We look for the pressure at which GaAlAs2 (P3m1) has a volume per atom of 23.11 Å³, within 0.03 Å³, and run PBE calculations in GPAW 26.7.0 to find it. Only 0, 0.5, 1, 1.5 and 2 GPa are available as settings for the runs.

Our first run uses 0 GPa and returns 23.78 Å³. The current value is too high. Physics tells us that pressure lowers the volume per atom. On that basis we pick 1 GPa next and get 23.43 Å³. A straight line through the last two points meets the target at roughly 1.91 GPa. At 2 GPa, the nearest setting, we get 23.10 Å³. This meets the target of 23.11 Å³ within the tolerance, which ends the search after three runs.